Screening point defects in crystals that contain silicon for a target maximum gap near the Fermi level

Task: among 17 point defects in crystals that contain silicon, find one with a maximum gap near the Fermi level of 5.37 eV, within 0.20 eV. Method: PBEsol. Program: VASP 6.6.1. One candidate per run.

Known values of distance to the site's neighbours from earlier calculations are given in the table for each candidate.

```
candidate  crystal structure                                               defect  mean distance to neighbours (Å)
Si3SnO8                   C2                           Al-doped, cell of 24 atoms                           1.7321
Si3GeO8                  P-4                           Al-doped, cell of 24 atoms                           1.7424
SiGeSnN4                  Cm                           In-doped, cell of 28 atoms                           2.1626
SiGe2SnO8               C2/m                                             4.17% Cl                           2.3098
SiC                 wurtzite  12.5% Sb, −0.75% biaxial strain in the (0001) plane                           2.0705
SrSiO3      cubic perovskite                           Ga-doped, cell of 40 atoms                           1.9642
SiSn                    P3m1                                             8.33% Al                           2.6314
Si7Ge                   Pmm2                            P-doped, cell of 32 atoms                           2.3323
SiGeO4                P2_1/c                                               25% In                           2.0598
Si3Sn3N8                 P-6                            O-doped, cell of 28 atoms                           1.8117
Zn4SiSnO8                I-4                           In-doped, cell of 28 atoms                           2.1269
ScNbSi2O8              I-4m2                           Ge-doped, cell of 36 atoms                           1.7307
ZrSiC2                  P3m1                           Sc-doped, cell of 32 atoms                           2.1533
Si9Ge5                   R3m                                             6.67% Bi                           2.6537
SiO2                  P3_221                                              11.1% B                           1.4652
SiGeN2O                   Cm                            F-doped, cell of 30 atoms                           1.8231
Mg2SiO4               spinel                           Al-doped, cell of 28 atoms                           1.7928
```

The choice uses a trend seen before in point defects in crystals that contain silicon. Crystals of this kind with a larger distance to the site's neighbours mostly have a smaller maximum gap near the Fermi level.

First candidate: SiGeO4 with 25% In. Its maximum gap near the Fermi level comes out at 2.35 eV.

This is too low. The next choice is SiO2 with 11.1% B, whose distance to the site's neighbours is smaller, at 1.4652 Å. It gives 5.49 eV.

It matches 5.37 eV within the tolerance. The search ends with this crystal.